# Selection of crystals that contain aluminium by band gap

PBE calculations in GPAW are used to find, among 13 crystals that contain aluminium, one with a band gap of 4.67 eV. A result within 0.20 eV counts as a match. Candidates are calculated one by one. All calculations start from structures that had been relaxed with LDA.

For all candidates, the mean atomic mass is known in advance. It is listed here.

| candidate | structure | mean atomic mass (u) |
|---|---|---|
| AlInTe3 | P6_3/mmc | 105 |
| ScAl2BN4 | P3m1 | 21 |
| ScAl2GaN4 | P3m1 | 28 |
| Al5Cu | P2/m | 33 |
| AlN | wurtzite | 20 |
| TaAlSi2O8 | I-4m2 | 33 |
| TiTaAl4 | Amm2 | 56 |
| Al8CoNi3 | C2/m | 38 |
| Nb3AlGa2N8 | Pm | 40 |
| AlB5N6 | Cm | 14 |
| TaAlO4 | I-4m2 | 45 |
| NbAlCo6 | P4/mmm | 59 |
| LiAlPbAs2 | Pmmm | 78 |

Earlier data on crystals that contain aluminium link the mean atomic mass to the band gap. A higher mean atomic mass there mostly means a smaller band gap. This directs the search. The first run is for LiAlPbAs2. Its band gap is 0.00 eV. Too low. AlN is chosen next for its lower mean atomic mass of 20 u. The result is 4.30 eV. By a straight line through the last two results, the target lies at a mean atomic mass of about 15 u. Among those not yet calculated, AlB5N6 is closest, with 14 u. Its result is 4.61 eV. This crystal is the match. The search took three runs.